## Finding the strain along [010] under uniaxial stress that gives Mn2Fe3 (Fmmm) a set transverse strain

The task is to set the strain along [010] under uniaxial stress so that the transverse strain of Mn2Fe3 (Fmmm) is -0.616 %, give or take 0.060 %. We use PET-OMat-S calculations in UPET. Only the following settings are possible for the runs: -2.4, -1.2, +1.2 and +2.4 %.

At +1.2 %, the first run gives -0.305 %.

It is known that a crystal that is stretched in one direction usually shrinks across it. The current value is too high, so the next setting was +2.4 %. This run gave -0.581 %.

This is within the tolerance of the target, so the search ends.